## Finding a target effective electron mass among crystals of space group R3m that contain nitrogen

Our goal is an effective electron mass of 0.289 mₑ, within 0.010 mₑ, among 13 crystals of space group R3m that contain nitrogen. We run r2SCAN in VASP on one candidate at a time. For each candidate, the minimum direct gap is known from previous calculations:

| candidate | minimum direct gap (eV) |
|---|---|
| Sc5B2N7 | 2.34 |
| Y2Sc2InN5 | 1.69 |
| AlGa4P4N | 0.61 |
| ScAlIn2N4 | 2.12 |
| Ca2AuN | 0.98 |
| AlB4P4N | 2.30 |
| Sc2Al2In3N7 | 2.51 |
| AlBN2 | 4.62 |
| NaAsBrN | 1.74 |
| GaBN2 | 3.76 |
| InBN2 | 1.18 |
| Ga6InN7 | 1.06 |
| YSc2AlN4 | 1.76 |

Earlier results for crystals of space group R3m that contain nitrogen show that those with a larger minimum direct gap mostly have a larger effective electron mass. We use this to guide the choice.

1. For InBN2, the first crystal we try, the result is 0.187 mₑ.
2. To bring the result up, we choose YSc2AlN4, whose minimum direct gap of 1.76 eV is larger. Its result is 0.294 mₑ.

This crystal meets the target of 0.289 mₑ within the tolerance, so we stop after two runs.